This section looks for a band gap of 2.046 eV, within 0.070 eV, among 12 crystals that contain aluminium. We compute the band gap of each candidate separately, with r2SCAN+D3(BJ) in GPAW 26.7.0. The geometries come from an earlier relaxation with r2SCAN.

Each candidate is listed below with its known mean atomic mass.

```
candidate    structure  mean atomic mass (u)
AlGaIn2As4          Cm                  78.3
AlAs          P4_2/mnm                  51.0
AlSb          wurtzite                  74.4
AlGaAg2S4          I-4                  55.1
AlGaIn2P4           Cm                  56.3
AlIn4As3P2          Cm                  77.3
Al4GaSb5          Imm2                  78.6
AlAgS2           I-42d                  49.7
AlGaIn2Sb4          Cm                 101.7
AlGa2P3           P3m1                  43.2
LiAlS2           I-42d                  24.5
Al2GaIn2Sb5         Cm                  96.2
```

In earlier results for crystals that contain aluminium, the mean atomic mass and the band gap mostly move in opposite directions. A higher mean atomic mass thus points to a smaller band gap. This guides the choice.

First comes AlAgS2. Its result is 2.479 eV. The value exceeds the target. A higher mean atomic mass is called for. AlGaIn2P4 has 56.3 u and gives 1.668 eV. By a straight line through the last two results, the target needs a mean atomic mass of about 53.2 u. We pick AlGaAg2S4, whose mean atomic mass of 55.1 u is closest. It gives 2.029 eV. This crystal meets the target of 2.046 eV. No more candidates need testing.